## Finding the share of Hf replaced by Zr at which HfWN2 (P-6) reaches a target density

At which share of Hf replaced by Zr does the density of HfWN2 (P-6) reach 13.92 g/cm³, within 0.20 g/cm³? Calculations with PET-OMat-S in UPET 0.3.1 should answer this. The choice is limited to 0, 33.3, 66.7 and 100 %. Settings in between can't be run.

A first run at 33.3 % comes out at 12.67 g/cm³.

That is too low. One run alone does not tell which way to go, so the next is at 100 %. It gives 10.50 g/cm³.

That moved the wrong way. We switch to the other side and try 0 %, which gives 13.79 g/cm³.

That is within the tolerance, so the search stops here.